The objective is to find, among 9 crystals that contain strontium, a crystal whose formation energy is -0.6137 eV/atom within 0.1000 eV/atom. Each candidate is calculated separately with PBEsol in Quantum ESPRESSO 7.5.

The table below lists the known mean atomic mass for each candidate.

```
candidate    structure  mean atomic mass (u)
Sr2HfSnO6       P4/mbm                    57
SrCdPb2S6        I-42m                    81
Sr2Sc2As2C       P-6m2                    61
SrTiO3          I4/mcm                    37
SrLi2TaNbO7     P4/mmm                    41
Sr2HfO4         I4/mmm                    60
Sr2HfTiO6         I4/m                    50
Sr2ZrTiO6       P4/mmm                    41
BaSr2Ti3O9        Cmmm                    40
```

The selection relies on a trend seen in earlier results for crystals that contain strontium: those with a higher mean atomic mass mostly have a higher formation energy.

The first candidate is Sr2HfO4, whose formation energy comes out as -3.2571 eV/atom. To raise the result, the next crystal has a higher mean atomic mass: SrCdPb2S6, at 81 u. Its calculation gives -0.4365 eV/atom. Since the result exceeds the target, the next candidate should have a lower mean atomic mass. This is Sr2Sc2As2C (61 u), which gives -0.4627 eV/atom. The search is closed without a match. Based on the results obtained and the rule used to guide the search, the desired crystal should have a mean atomic mass between 60 u and 61 u, but none of the remaining candidates falls in that range. The closest result was that of Sr2Sc2As2C, at -0.4627 eV/atom.